We want to find the biaxial strain in the (0001) plane at which the mean nearest-neighbour distance of GaAlN2 (P3m1) comes to 1.946 Å, to within 0.002 Å, and use PET-OMat-S calculations in UPET for this purpose. It is worth keeping in mind that the runs are limited to a fixed set of settings, namely -3, -1.5, 0, +1.5 and +3 %.

We start at 0 % and obtain 1.925 Å. Our current result is too low. We know from physics that stretching a crystal usually moves its atoms apart. This points to +1.5 % as the next setting, and the calculation gives 1.935 Å. A straight line through the last two runs reaches the target at about +3.1 %. The nearest setting available is +3 %, which gives 1.946 Å. The result therefore meets the target of 1.946 Å within the tolerance, and we end the search.

The table below lists every run described above, in the order in which it was made.

```
strain (%),mean nearest-neighbour distance (Å)
0,1.925
1.5,1.935
3,1.946
```